This search goes through 10 crystals of three elements, calculating one maximum zone-centre phonon frequency without LO shift at a time with MACE-MPA-0 in MACE, until one comes within 20 cm⁻¹ of 489 cm⁻¹.

We already have the mean atomic mass for all candidates, as listed below.

```
candidate  structure  mean atomic mass (u)
La2YO2        I4/mmm                  79.7
TiNbO4          R-3m                  34.1
TiPtSi2       Pmn2_1                  74.8
ZnBeTe2         P3m1                  82.4
CaNi3C         Pm-3m                  45.6
CoNiPd2         Pmm2                  82.6
Co3Cu2Ru        P3m1                  67.5
LaGaO3          R-3c                  51.3
HfTiSi4         F222                  56.4
YSc5N6          C2/m                  33.1
```

Among crystals of three elements, earlier results suggest that the maximum zone-centre phonon frequency without LO shift is mostly lower when the mean atomic mass is higher. The search makes use of this trend.

1. First, we calculate ZnBeTe2. The result is 462 cm⁻¹.
2. Since the result is below the target, we look for a lower mean atomic mass. La2YO2, at 79.7 u, gives 382 cm⁻¹.
3. For La2YO2, the value moved away from the target, contrary to the rule of thumb. This shows that the mean atomic mass does not decide everything, and we continue. Since the result is below the target, we look for a lower mean atomic mass. Co3Cu2Ru, at 67.5 u, gives 243 cm⁻¹.
4. The result for Co3Cu2Ru moved away from the target, against the rule of thumb. So the mean atomic mass is not all that counts. The search goes on. Since the result is below the target, we look for a lower mean atomic mass. TiNbO4, at 34.1 u, gives 489 cm⁻¹.

This crystal is the one we were looking for, so the search ends after four runs.